A search among crystals of space group Cmcm that contain oxygen for a wanted volume per atom

There are 10 crystals of space group Cmcm that contain oxygen to choose from. The aim is a volume per atom of 13.261 Å³, within 0.200 Å³. Candidates are calculated one after the other with LDA in VASP 6.6.1. The mean atomic mass requires no new calculation. The table shows it for every candidate.

```json
[
  {"candidate": "BaZnSO", "mean atomic mass (u)": 62.69},
  {"candidate": "InBiO4", "mean atomic mass (u)": 64.63},
  {"candidate": "VAlO4", "mean atomic mass (u)": 23.65},
  {"candidate": "La3NbO7", "mean atomic mass (u)": 56.51},
  {"candidate": "LiTa2O5", "mean atomic mass (u)": 56.10},
  {"candidate": "CaTi2O5", "mean atomic mass (u)": 26.98},
  {"candidate": "LiV2O5", "mean atomic mass (u)": 23.60},
  {"candidate": "VGaO4", "mean atomic mass (u)": 30.78},
  {"candidate": "CrHO2", "mean atomic mass (u)": 21.25},
  {"candidate": "VInO4", "mean atomic mass (u)": 38.29}
]
```

Earlier results for crystals of space group Cmcm that contain oxygen show a pattern. Those with a higher mean atomic mass mostly have a larger volume per atom. This guides the choice of candidates. The search starts with VGaO4, which gives 11.148 Å³. The value is too low. A higher mean atomic mass is called for, so VInO4 comes next (38.29 u). The result is 13.149 Å³. The search is complete after two runs. This is the crystal sought.